Using r2SCAN in VASP, I calculate the minimum direct gap of one candidate at a time, looking among 14 films that contain aluminium for a value of 1.81 eV within 0.10 eV. Earlier calculations supply the following mean nearest-neighbour distances for the candidates.

| candidate | crystal structure | film | mean nearest-neighbour distance (Å) |
|---|---|---|---|
| Al2Si2O7(001) | C2/c | 4.4 Å | 1.6216 |
| Al4As3P(010) | Cm | 7.9 Å | 2.3797 |
| Al2InP3(100) | Imm2 | 4.0 Å | 2.3206 |
| Al4GaSb2As3(11-20) | R3m | 4.2 Å | 2.4423 |
| Sc4AlN5(010) | Immm | 6.7 Å | 2.1597 |
| Al2SbAs(11-20) | P3m1 | 6.3 Å | 2.4884 |
| ScAlN2(110) | P4/mmm | 6.4 Å | 2.0646 |
| AlGa2As2P(010) | Imm2 | 11.9 Å | 2.3837 |
| AlGaIn3P5(11-20) | R3m | 6.1 Å | 2.4121 |
| AlN(10-10) | wurtzite | 16.3 Å | 1.8520 |
| AlIn2Sb3(100) | I-4m2 | 4.5 Å | 2.7169 |
| AlInO3(10-10) | P6_3/mmc | 5.7 Å | 1.8891 |
| InAlSb2(11-20) | P3m1 | 6.7 Å | 2.7056 |
| AlInAsP(11-20) | P3m1 | 4.1 Å | 2.3731 |

Within films that contain aluminium, earlier results link a larger mean nearest-neighbour distance to a smaller minimum direct gap in most cases. I let this steer the search.

I start with Al2InP3(100), which gives 2.60 eV. That is too high, so I turn to a crystal with a larger mean nearest-neighbour distance: Al2SbAs(11-20), at 2.4884 Å. It gives 1.21 eV. Drawing a straight line through the last two points, I expect the target at a mean nearest-neighbour distance of roughly 2.4160 Å. I pick AlGaIn3P5(11-20) (2.4121 Å) and get 0.99 eV. Against the rule of thumb, AlGaIn3P5(11-20) moved the value away from the target. The mean nearest-neighbour distance does not decide everything. Since the value falls short, I move to a smaller mean nearest-neighbour distance and choose AlInAsP(11-20) (2.3731 Å). The result is 2.46 eV. The result is above the target. Next is AlGa2As2P(010), whose mean nearest-neighbour distance is larger at 2.3837 Å. It gives 1.85 eV. This is the crystal I was looking for, so the search ends here.